The aim was a mean nearest-neighbour distance of 2.409 Å for Si (C2/m), to within 0.006 Å, by adjusting the share of Si replaced by Ge. The calculations used MACE-MPA-0 in MACE. The available settings are limited to 0, 37.5, 62.5, 75 and 100 %, so the answer has to be taken from among these.

At 100 %, the calculation gives 2.479 Å.

An extreme setting was used first, and the value it produced is too high. The remaining options are all on one side, so the next run is at 75 %, with the result 2.430 Å.

Linearly, the target would be reached at about 64 %. The nearest setting available is 62.5 %, and it yields 2.410 Å.

This lies within the tolerance, so the search ends here.